What share of Ta replaced by Nb brings the density of TaNO (C2/m) to 5.3 g/cm³, within 0.2 g/cm³? This was settled by calculations with vdW-DF-cx, using SIESTA. Runs can only be carried out at the following settings: 0, 25, 75 and 100 %.

The first run, at 100 %, gave 5.0 g/cm³. Since the first run already used an extreme setting and its value came out too low, the search could only continue in one direction. The next run was made at 75 %, which gave 5.9 g/cm³. Neither 75 % nor 100 % gives a result within the tolerance, although the target of 5.3 g/cm³ lies between their results and no available setting lies between them. The closest value, 5.0 g/cm³, was obtained with 100 %. The target would be reached at about 92 % on a straight line between the two.